Which of 15 sulfur-doped crystals has a change in volume per atom of -2.13 %, within 0.20 %? We calculate the change in volume per atom with PET-OMat-S in UPET 0.3.1, one candidate at a time. For each candidate we already have the distance to the site's neighbours from previous calculations:

```
candidate   crystal structure                                                              defect  mean distance to neighbours (Å)
Pt3Te4                   R-3m                                           S-doped, cell of 28 atoms                             2.51
Zn3BN3                 P4/mmm                                           S-doped, cell of 28 atoms                             2.37
Hf4C3N                   R-3m                                           S-doped, cell of 32 atoms                             2.46
Hf3Ge3N8                   R3                                           S-doped, cell of 28 atoms                             2.40
HfTiN2                   Pmmm  S-doped, +0.5% biaxial strain in the (100) plane, cell of 32 atoms                             2.42
GaInAsP                  Pmm2                                           S-doped, cell of 32 atoms                             2.61
TiNbB4                 P6/mmm                                           S-doped, cell of 24 atoms                             1.93
Zr5Sn2C3                 R-3m                                           S-doped, cell of 30 atoms                             2.51
In3SbP2                  P3m1                                           S-doped, cell of 24 atoms                             2.69
Si2Ge3SnN8                 Pm                                           S-doped, cell of 28 atoms                             2.28
Sc2PCl3                P4/mmm                                           S-doped, cell of 24 atoms                             2.67
Ti3Se4                 P6_3/m                                           S-doped, cell of 28 atoms                             2.47
Si5GeN8                   I-4                                           S-doped, cell of 28 atoms                             2.13
CaTiGeO5                 C2/c                                           S-doped, cell of 32 atoms                             2.13
MoN                    P6_3mc                                           S-doped, cell of 32 atoms                             2.37
```

Among sulfur-doped crystals, earlier results suggest that the change in volume per atom is mostly smaller when the distance to the site's neighbours is larger. The search makes use of this trend. First, we calculate S-doped MoN. The result is 2.65 %. Since the result is above the target, we look for a larger distance to the site's neighbours. S-doped Sc2PCl3, at 2.67 Å, gives -0.38 %. Too high. The next choice is S-doped In3SbP2, with a larger distance to the site's neighbours of 2.69 Å, and it yields -2.03 %. That is close enough to -2.13 %, and the search among the crystals is complete.